Among 12 crystals of space group P-4m2, which has a formation energy of -1.984 eV/atom? We accept a deviation of 0.100 eV/atom. The formation energy comes from SevenNet-0+D3(BJ) calculations in SevenNet 0.13.0, one candidate at a time.

The volume per atom of every candidate is known from earlier calculations. The table lists them.

| candidate | volume per atom (Å³) |
|---|---|
| CuAgI2 | 29.987 |
| Al4BiSb3 | 29.899 |
| CuAgBr2 | 25.595 |
| NbAlO4 | 9.813 |
| Al2BiAs | 26.740 |
| CuAgCl2 | 22.136 |
| Rb4AlGa3O8 | 17.937 |
| LuNbO4 | 10.937 |
| YNbO4 | 11.389 |
| In2BiAs | 33.245 |
| In4BiSb3 | 35.883 |
| In2BiSb | 36.723 |

Among crystals of space group P-4m2, those with a larger volume per atom mostly have a higher formation energy, according to earlier results. The search follows this.

1. First comes LuNbO4, with a result of -3.046 eV/atom.
2. That is too low. So we take a crystal with a larger volume per atom: Rb4AlGa3O8, at 17.937 Å³. It gives -2.015 eV/atom.

So this crystal is the one. The search took two runs.